# Search over biaxial strain in the (10-10) plane for a target volume per atom of LiOsO3 (R-3c)

Target: a volume per atom of 9.92 Å³ (within 0.03 Å³) for LiOsO3 (R-3c). The biaxial strain in the (10-10) plane is varied and each setting is calculated with PBE in SIESTA. The answer is limited to the computed settings, which are -1.5, 0, +1.5 and +3 %.

First run: 0 %, giving 10.09 Å³.

The current result is too high, and stretching a crystal usually gives it more volume. The search therefore moves to -1.5 %. This gives 9.92 Å³. This is within the tolerance of the target, and the search ends after two runs.